Selecting from single layers that contain iodine a crystal with a required ionisation energy

Out of 13 single layers that contain iodine, I looked for one with an ionisation energy of 5.04 eV, within 0.05 eV. Each candidate was calculated in turn using PBEsol in GPAW.

The following table shows the band gap of each candidate, which was obtained in earlier calculations.

```
candidate    band gap (eV)
BiI3                 2.560
CuI                  2.067
ZrIN                 0.655
Bi2PICl2             1.200
InI3                 1.837
TaNbSe2S2I4          1.348
KI                   4.130
HgI2                 1.951
AsI3                 2.241
CuTe2I               0.957
MgCdI3Cl             2.115
ZnSnI6               0.917
ZnGeI4               1.576
```

The choice of candidates was guided by earlier results for single layers that contain iodine, in which a larger band gap is mostly accompanied by a higher ionisation energy.

For the first candidate, AsI3, the ionisation energy is 6.15 eV. As this is too high, a crystal with a smaller band gap was needed, and ZnSnI6, at 0.917 eV, gives 6.14 eV. The value is above the target, so the next candidate has a smaller band gap. This is ZrIN (0.655 eV), which gives 5.07 eV. This is within the tolerance, so this crystal is the one that was being looked for.